To find a crystal with a band gap of 0.594 eV, within 0.070 eV, among 15 crystals of space group I-42d, the candidates are calculated successively with WC in SIESTA. Previous calculations supply the following values of the volume per atom for the candidates.

\begin{tabular}{lr}
\hline
candidate & volume per atom (Å³) \\
\hline
ZnGeN2 & 11.45 \\
La4Sn2Pb & 32.96 \\
GaAgTe2 & 30.20 \\
GaCuTe2 & 27.58 \\
InAlSb2 & 32.04 \\
TlCuSe2 & 26.03 \\
GaCuSe2 & 22.15 \\
B2CS & 8.90 \\
Ge2SiN4 & 10.89 \\
AlInAs2 & 25.64 \\
CdSiAs2 & 24.18 \\
CuInS2 & 21.17 \\
MgGeAs2 & 25.27 \\
InCuSe2 & 24.90 \\
GaCuS2 & 18.56 \\
\hline
\end{tabular}

In earlier results for crystals of space group I-42d, the volume per atom and the band gap mostly move in opposite directions, those with a larger volume per atom having a smaller band gap. This serves as a guide to the choice.

1. The first candidate is Ge2SiN4, for which the band gap comes out as 2.427 eV.
2. This result is too high, so a crystal with a larger volume per atom is taken next: GaAgTe2, with a volume per atom of 30.20 Å³. It gives 0.237 eV.
3. Drawing a straight line through the two most recent results, the target corresponds to a volume per atom of approximately 27.05 Å³. The closest remaining candidate is GaCuTe2, at 27.58 Å³, which gives 0.305 eV.
4. On a linear estimate, the target should be met at a volume per atom near 16.44 Å³. GaCuS2, with a volume per atom of 18.56 Å³, is the nearest of the remaining crystals and gives 0.986 eV.
5. A linear estimate from the last two results suggests a volume per atom of roughly 23.75 Å³. Among the candidates left, CdSiAs2 (24.18 Å³) is nearest, and its calculation yields 0.549 eV.

With this value, the crystal meets the target of 0.594 eV and the search is complete after five runs.